The question here is which of the 15 crystals that contain gallium comes to a density of 4.96 g/cm³, to within 0.30 g/cm³. Calculations are done one candidate at a time, with MACE-MPA-0 in MACE 0.3.16.

The candidates and their previously known mean atomic mass are listed here.

```json
[
  {"candidate": "GaIn3Sb2As2 (P3m1)", "mean atomic mass (u)": 101},
  {"candidate": "AlGaBi2 (Pmc2_1)", "mean atomic mass (u)": 129},
  {"candidate": "GaFe2Pt (F-43m)", "mean atomic mass (u)": 94},
  {"candidate": "Ga5As4P (Cm)", "mean atomic mass (u)": 68},
  {"candidate": "ScAl4Ga3N8 (Cm)", "mean atomic mass (u)": 30},
  {"candidate": "Hf5GaSn3 (P6_3/mcm)", "mean atomic mass (u)": 146},
  {"candidate": "Ti5Ga4 (P6_3/mcm)", "mean atomic mass (u)": 58},
  {"candidate": "ScGaInAs3 (I4mm)", "mean atomic mass (u)": 76},
  {"candidate": "YGa5N6 (Cm)", "mean atomic mass (u)": 43},
  {"candidate": "GaInBiP (P3m1)", "mean atomic mass (u)": 106},
  {"candidate": "GaInSb2 (C222)", "mean atomic mass (u)": 107},
  {"candidate": "AlGa3Sb2P2 (Amm2)", "mean atomic mass (u)": 68},
  {"candidate": "Ga2TeSe (Fmmm)", "mean atomic mass (u)": 87},
  {"candidate": "Ga2BSbAs2 (I-4m2)", "mean atomic mass (u)": 70},
  {"candidate": "GaCd2AgSe2S2 (Fmm2)", "mean atomic mass (u)": 78}
]
```

Earlier results for crystals that contain gallium show that those with a higher mean atomic mass mostly have a higher density, and this guided the choice of candidates. First candidate: Ga2TeSe, 5.38 g/cm³. With the result too high, the next choice is GaCd2AgSe2S2, which has a lower mean atomic mass (78 u). The calculation gives 4.97 g/cm³. That matches 4.96 g/cm³ closely enough, so the search stops after two runs.